### Finding the pressure that gives AlP (wurtzite) the right maximum zone-centre phonon frequency without LO shift

Calculations with PBEsol in VASP are used to track down the pressure at which the maximum zone-centre phonon frequency without LO shift of AlP (wurtzite) comes to 476.1 cm⁻¹, allowing a margin of 2.0 cm⁻¹. Because runs can only be performed at 0, 2, 4 and 8 GPa, the question comes down to choosing among these settings.

At 0 GPa, the opening run comes out at 432.8 cm⁻¹.

Since the opening run was already at an extreme setting and fell short, the search could only move in one direction from there. It turned next to 2 GPa, which yields 444.4 cm⁻¹.

On a linear estimate, the target lies at about 7.5 GPa. The nearest setting that can be used is 8 GPa, and it gives 475.5 cm⁻¹.

That falls inside the tolerance, which brings the search to a close.

The following table brings all of the runs together, keeping the order in which they were done.

| pressure (GPa) | max. phonon at Γ, no LO shift (cm⁻¹) |
|---|---|
| 0 | 432.8 |
| 2 | 444.4 |
| 8 | 475.5 |